Finding the share of In replaced by La that gives ScIn3O6 (R3) a chosen formation energy

Using PBEsol in VASP, I searched for the share of In replaced by La at which ScIn3O6 (R3) has a formation energy of −3.1447 eV/atom, with a tolerance of 0.0700 eV/atom. Only a fixed set of settings was available for the calculations, namely 0, 33.3, 66.7 and 100 %, so the answer has to be one of these.

The search began with a run at 33.3 %, giving −2.5899 eV/atom. The value is above the target, but with only one result the direction is unclear, so I tried 100 % next, which gives −3.4855 eV/atom. A straight line through the last two runs reaches the target at about 75 %. The nearest available setting is 66.7 %, which gives −3.1032 eV/atom. This is within the tolerance, so the search ended here.